Among 11 films with (11-20) faces, we look for an electron affinity of 3.439 eV, allowing a tolerance of 0.070 eV. The electron affinity is computed with HSE06@PBE in GPAW, one candidate at a time. Relaxation of the crystal structures had been carried out earlier, with PBEsol. Earlier calculations provide the band gap for every candidate. These values are collected below.

| candidate | crystal structure | film | band gap (eV) |
|---|---|---|---|
| AlGa2P3(11-20) | P3m1 | 3.9 Å | 2.705 |
| AlGa2As3(11-20) | – | 8 Å, As at the surface | 1.680 |
| AlAgO2(11-20) | P6_3/mmc | 4.3 Å | 2.858 |
| NaLiCl2(11-20) | R-3m | 11.3 Å | 6.026 |
| GeSiC2(11-20) | R3m | 7.9 Å, H-capped | 3.107 |
| CdS(11-20) | wurtzite | 10.3 Å | 2.671 |
| Sn2PbTe2Se(11-20) | P3m1 | 8.8 Å | 0.977 |
| CaHfO2F2(11-20) | R3m | 5.5 Å | 6.183 |
| Al2GaAs2P(11-20) | P3m1 | 7.9 Å | 1.789 |
| Zn2TeS(11-20) | R3m | 8.1 Å | 2.750 |
| Al2AsP(11-20) | R3m | 13.8 Å | 1.565 |

Earlier results for films with (11-20) faces show a tendency for the electron affinity to be smaller when the band gap is larger. This is used to guide the selection.

We start with GeSiC2(11-20), which gives 2.285 eV. This is too low, so a crystal with a smaller band gap comes next: Sn2PbTe2Se(11-20), whose band gap is 0.977 eV. It gives 3.746 eV. From the last two results, a linear estimate suggests a band gap of about 1.425 eV. We therefore calculate Al2AsP(11-20), whose band gap of 1.565 eV is the closest left, and obtain 4.331 eV. The calculation for Al2AsP(11-20) does not follow the rule of thumb, since the result moves away from the target. Other factors besides the band gap matter, so we continue. Since the result is too high, the next candidate should have a larger band gap. We choose AlAgO2(11-20), with 2.858 eV, and obtain 3.414 eV. This value agrees with the target of 3.439 eV within the tolerance, so this crystal is the one looked for.